For GaP (R-3m), we need the biaxial strain in the (0001) plane at which its strain normal to the plane comes to 0.506 % within 0.070 %. We find it with MACE-MPA-0 runs in MACE. The available settings are -1.5, -0.75, +0.75 and +1.5 %, and runs are limited to these.

The first run, at -1.5 %, gives 0.731 %. The value so far is too high. Since a crystal that is stretched in a plane usually gets thinner across it, the next run uses +0.75 %, which gives -0.344 %. Drawing a straight line through the last two points puts the target near -1.03 %. We run the closest available setting, -0.75 %, and get 0.357 %. No setting reaches the target. -1.5 % and -0.75 % are neighbours, and 0.506 % lies between their results, yet neither falls within the tolerance. The closest is -0.75 %, with 0.357 %, and a straight line between the two results meets the target at about -1.05 %.

For reference, all runs appear in the following table in order of execution.

```
strain (%)	normal strain (%)
-1.5	0.731
0.75	-0.344
-0.75	0.357
```